At which biaxial strain in the (001) plane does the strain normal to the plane of Zr2Al3Ga3 (I-4m2) come to 1.006 %, within 0.100 %? This was determined from PET-OMAD-S calculations performed in UPET 0.3.1. Runs are available at -1.6, -0.8, +0.8 and +1.6 % and at no other settings.

We began at +0.8 %, which yielded -0.498 %. It is known that a crystal that is stretched in a plane usually gets thinner across it. With the current value too low, the search moved to -1.6 %, where the result was 1.045 %.

The result is within the tolerance, and no further runs were needed. In total the search took two runs. By interpolation, the precise value of 1.006 % corresponds to about -1.539 %.